Here 9 crystals with the wurtzite structure are screened for a minimum optical phonon frequency of 90.07 cm⁻¹, within 4.00 cm⁻¹. The minimum optical phonon frequency of each candidate is computed separately with PET-MAD-S 1.6 in UPET.

For each candidate, the bulk modulus is available from earlier calculations. The table that follows gives these values.

```json
[
  {"candidate": "ZnSe", "bulk modulus (GPa)": 60.50},
  {"candidate": "GaN", "bulk modulus (GPa)": 188.55},
  {"candidate": "AlN", "bulk modulus (GPa)": 192.80},
  {"candidate": "TaN", "bulk modulus (GPa)": 272.35},
  {"candidate": "CdTe", "bulk modulus (GPa)": 37.98},
  {"candidate": "ZnO", "bulk modulus (GPa)": 148.35},
  {"candidate": "ZnS", "bulk modulus (GPa)": 75.48},
  {"candidate": "InP", "bulk modulus (GPa)": 65.21},
  {"candidate": "ZnTe", "bulk modulus (GPa)": 46.91}
]
```

The choice of candidates rests on earlier results for crystals with the wurtzite structure. In these, the minimum optical phonon frequency is mostly higher where the bulk modulus is higher.

The search starts with GaN, which gives 142.10 cm⁻¹.

Since the result lies above the target, a crystal with a lower bulk modulus is taken next: ZnO, at 148.35 GPa, which gives 91.45 cm⁻¹.

This crystal is therefore the one that was sought.